## Locating the strain along [001] under uniaxial stress at which TiAl (P4/mmm) attains a target volume per atom

For TiAl (P4/mmm), the strain along [001] under uniaxial stress required for a volume per atom of 15.94 Å³ within 0.01 Å³ is located by successive HSE06 runs in the unnamed code. Calculations are available only at the following settings: -1, -0.5, 0, +0.5 and +1 %.

The first setting, +0.5 %, yields 16.07 Å³.

The current value is too high. Since stretching a crystal usually gives it more volume, the next run uses -0.5 % and gives 15.98 Å³.

A linear fit to the two most recent results places the target near -0.94 %. At -1 %, the nearest setting available, the result is 15.94 Å³.

As this is within tolerance of the target value, no further runs are needed.

The runs, in chronological order, are summarized in the following table.

```
strain (%),volume per atom (Å³)
0.5,16.07
-0.5,15.98
-1,15.94
```